# Finding the pressure that gives ZnSe (zinc blende) a target lattice parameter a

At which pressure does the lattice parameter a of ZnSe (zinc blende) reach 5.638 Å, within 0.003 Å? Calculations with Stillinger-Weber in LAMMPS 22 Jul 2025 answer this. Calculations are available only at the following settings: 0, 0.5, 1, 1.5 and 2 GPa.

The search begins at 0 GPa, with a result of 5.669 Å.

So far the result is too high. It is known that pressure usually shortens the lattice parameters. The search therefore continues with 1 GPa and obtains 5.639 Å. That falls within the tolerance, which ends the search. It took two runs in total.